Which of 10 crystals of space group Fm-3m has a Debye temperature of 758.84 K, within 20.00 K? The Debye temperature is calculated for one candidate at a time, with PET-OMAD-S in UPET 0.3.1.

The following table gives the known mean atomic mass of every candidate.

```
candidate   mean atomic mass (u)
K2TaPO6                     38.6
Rb2NbBiO6                   56.9
Rb2NaInF6                   42.3
Ta3Mo                      159.7
CuW2O6                      58.6
Cs2AgSbCl6                  70.8
CrMo3                       85.0
Cs2InAgBr6                  96.8
VW3                        150.6
WMoO6                       47.0
```

For crystals of space group Fm-3m, earlier results indicate that a higher mean atomic mass mostly goes with a lower Debye temperature, and the choice of candidates is guided by this. The first candidate is Rb2NaInF6, and its Debye temperature comes out as 295.95 K. Too low. We move to a lower mean atomic mass and take K2TaPO6, whose mean atomic mass is 38.6 u. The result is 754.61 K. The result falls within the tolerance, and the search among the crystals stops here after two runs.